Which of 9 point defects in crystals that contain bromine reaches a maximum gap near the Fermi level of 1.00 eV? A deviation of up to 0.07 eV is accepted. The candidates are calculated one after the other, using PBE+D3(BJ) in the unnamed code. The following table gives the change in volume per atom of the candidates. These values come from earlier calculations.

```
candidate,crystal structure,defect,change in volume (%)
Ir2Br3Cl3,Pm,"S-doped, cell of 32 atoms",-0.37
Te6Br2O11,Cmcm,"Bi-doped, cell of 38 atoms",1.16
ZrHfBr8,P2,"S-doped, cell of 40 atoms",-0.29
Ti2BrN2Cl,Pmm2,"S-doped, cell of 24 atoms",-0.92
MoTe4Br,P-1,"P-doped, cell of 24 atoms",-2.35
Al2PBrCl2,P2/m,"Ti-doped, cell of 24 atoms",0.33
NaLiNb2Br12,Pc,"S-doped, cell of 32 atoms",0.34
Cd2BrCl3,P3m1,"S-doped, cell of 24 atoms",-1.10
VBrCl,Cm,"S-doped, cell of 36 atoms",-1.16
```

Guide for the search: earlier results for point defects in crystals that contain bromine. In these, the maximum gap near the Fermi level is mostly larger where the change in volume per atom is larger.

1. The search starts with S-doped Cd2BrCl3. The calculated maximum gap near the Fermi level is 2.45 eV.
2. The value lies above the target. So the next candidate should have a smaller change in volume per atom. P-doped MoTe4Br is chosen, at -2.35 %. Its result is 0.52 eV.
3. The result falls short. The search moves to a larger change in volume per atom. The candidate is S-doped VBrCl, at -1.16 %. The result is 1.00 eV.

With 1.00 eV, S-doped VBrCl matches the target of 1.00 eV. No further candidates are calculated.